Our target is a volume per atom of 11.04 Å³ for Ga3AlN4 (Cm), with a tolerance of 0.02 Å³. The quantity to vary is the strain along [001] under uniaxial stress. Calculations are done with PBEsol in VASP. The allowed settings are -3, -1.5, 0, +1.5 and +3 %, and no others.

We begin at 0 %. The result is 11.14 Å³. We have a value that is too high. It is known that stretching a crystal usually gives it more volume. That points the search toward -1.5 %. With -1.5 % we obtain 11.05 Å³. That is close enough to 11.04 Å³. No further run is needed.